### On the strain along [11-20] under uniaxial stress at which Mo2SeS3 (P3m1) attains a set band gap

At which strain along [11-20] under uniaxial stress does the band gap of Mo2SeS3 (P3m1) come to 0.628 eV, within 0.007 eV? Calculations with PBE+D3(BJ), run in VASP, are used to answer this. Runs can be performed at the following settings only: 0, +1.2, +2.4 and +3.6 %.

The search begins at 0 %, which gives 0.699 eV. The result from the first run, made at one end of the settings, is too high. The search is thus confined to one side, and +1.2 % follows. The value obtained is 0.687 eV. The direction was right, the step too short. The next run, at +3.6 %, gives 0.549 eV. A straight line through the two latest results meets the target at about +2.2 %. The setting +2.4 % is taken as nearest and gives 0.633 eV. This is within the tolerance of the target, and the search ends.